Which of 11 crystals that contain lanthanum has a band gap of 0.5 eV, within 0.1 eV? We calculate the band gap one candidate at a time with AM05 in VASP. Structural relaxation was done beforehand, with r2SCAN. The mean atomic mass of each candidate is already known and listed below:

| candidate | structure | mean atomic mass (u) |
|---|---|---|
| La3Au3As4 | I-43d | 130.7 |
| KLaZr2O6 | P4/mmm | 45.6 |
| LaLuBiSb | R3m | 161.2 |
| LaLuSc2O6 | I-42m | 50.0 |
| LaLuTi2O6 | I-42m | 50.6 |
| NaLaTi2O6 | P4/mmm | 35.4 |
| La2YAl3O9 | P-3m1 | 39.4 |
| LaLuAl2O6 | I-42m | 46.4 |
| LaTiO3 | cubic perovskite | 47.0 |
| La2TiAlSe6 | Fm-3m | 82.6 |
| La2MnAlSe6 | Fm-3m | 83.4 |

The choice is guided by earlier results for crystals that contain lanthanum, where a higher mean atomic mass mostly went along with a smaller band gap. The first candidate is LaLuAl2O6, with a band gap of 3.8 eV. That result is too high, so a crystal with a higher mean atomic mass comes next: La3Au3As4, whose mean atomic mass is 130.7 u. It gives 0.5 eV. The value is within the tolerance, so the search ends with this crystal after two runs.